Tuning the mean nearest-neighbour distance of TiVO4 (Pc) through the biaxial strain in the (010) plane

To see where the mean nearest-neighbour distance of TiVO4 (Pc) comes to 1.8800 Å within 0.0030 Å, I varied the biaxial strain in the (010) plane and calculated each case with PET-OMat-S in UPET 0.3.1. The settings available to me are -3, -1.5, 0, +1.5 and +3 %, and nothing in between.

At 0 %, the first result was 1.8962 Å. Since the value was too high and one run says nothing about the direction, I checked −3 % too and found 1.9339 Å.

A linear estimate from the two latest runs gives about +1.3 %. The nearest available setting is +1.5 %, and there the result was 1.8909 Å. A straight line through the last two runs reaches the target at about +2.6 %. The nearest setting I could use was +3 %, and it gave 1.8780 Å. So +3 % is the answer, with 1.8780 Å. I needed four runs to get there.

I have put all of these runs in a table below, in the order they were done.

<table>
<tr><th>strain (%)</th><th>mean nearest-neighbour distance (Å)</th></tr>
<tr><td>0</td><td>1.8962</td></tr>
<tr><td>−3</td><td>1.9339</td></tr>
<tr><td>1.5</td><td>1.8909</td></tr>
<tr><td>3</td><td>1.8780</td></tr>
</table>